Among 11 crystals of space group P-3m1, which one has a Fermi velocity of 11.881 ×10⁵ m/s, to within 0.300 ×10⁵ m/s? Candidates are calculated one after the other with r2SCAN in GPAW 26.7.0. The crystal structures used in these calculations had previously been relaxed with PBE.

The mean atomic mass is already known for each candidate and is listed in the following table.

| candidate | mean atomic mass (u) |
|---|---|
| CuAu2 | 152.5 |
| SiSn | 73.4 |
| TiMoN2 | 43.0 |
| CaLa2Zr | 102.3 |
| ZnNiBi2 | 135.5 |
| ZrMoN2 | 53.8 |
| MnMoP2 | 53.2 |
| HfMoN2 | 75.6 |
| ZnPtSn2 | 124.5 |
| MnCrSe2 | 66.2 |
| TiCrS2 | 41.0 |

The selection of candidates is guided by earlier results for crystals of space group P-3m1, in which a higher mean atomic mass mostly goes with a higher Fermi velocity. Starting with ZrMoN2, the result obtained is 3.588 ×10⁵ m/s. Being below the target, this result points to a crystal with a higher mean atomic mass. ZnNiBi2, whose mean atomic mass is 135.5 u, gives 6.285 ×10⁵ m/s. This is too low, so a crystal with a higher mean atomic mass is chosen next: CuAu2, with a mean atomic mass of 152.5 u. It gives 12.035 ×10⁵ m/s. This crystal meets the criterion, and no further candidates need to be examined.